For GdS (rock salt), the biaxial strain in the (11-20) plane is sought at which the strain normal to the plane comes to −1.6 %, within 0.3 %. Each run is a calculation with SevenNet-0 in SevenNet. The set of settings at which calculations were possible is limited to -3, -1.5, +1.5 and +3 %.

A first run is made at −3 %, giving 3.4 %.

The value obtained so far is too high. Since a crystal that is stretched in a plane usually gets thinner across it, the next run uses −1.5 %, which gives 1.7 %.

A linear estimate from the last two runs places the target near +1.4 %. The closest setting that can be used is +1.5 %, and there the value is −1.5 %.

The result is therefore within the tolerance, and the search concludes.